The task is to find, among 15 crystals of space group P3m1 that contain sulfur, one whose maximum zone-centre phonon frequency without LO shift equals 339 cm⁻¹ to within 10 cm⁻¹. Candidates are calculated one after another with PET-OMAD-S, using UPET. As a guide, the following table gives the mean atomic mass of each crystal, already known.

\begin{tabular}{lr}
\hline
candidate & mean atomic mass (u) \\
\hline
Zn6Te3Se2S & 80 \\
Zn2SeS & 60 \\
Zn2TeS & 73 \\
Mg3Cd3Se2S4 & 58 \\
Cd2SeS & 84 \\
Mg3Zn3Se5S & 58 \\
ZnPb2SeS2 & 104 \\
Zn3HgSeS3 & 71 \\
Mg3ZnHg2S6 & 61 \\
Ga2CS & 46 \\
Hg2SeS & 128 \\
BeCd3Se2S2 & 71 \\
MgHg2SeS2 & 95 \\
Mg3Sn3SeS5 & 56 \\
Be5CdTe3S3 & 53 \\
\hline
\end{tabular}

Among crystals of space group P3m1 that contain sulfur, previous calculations indicate that a higher mean atomic mass usually goes with a lower maximum zone-centre phonon frequency without LO shift. This trend informs which candidate to examine next.

1. For BeCd3Se2S2, the first crystal examined, the result is 565 cm⁻¹.
2. The last result lies above the target, which points to a crystal with a higher mean atomic mass. ZnPb2SeS2, at 104 u, produces 259 cm⁻¹.
3. The target should lie near a mean atomic mass of 95 u, by a straight line through the last two results. MgHg2SeS2 has 95 u, the nearest value left. The calculation gives 343 cm⁻¹.

This crystal fulfils the requirement, and no further candidates need to be examined.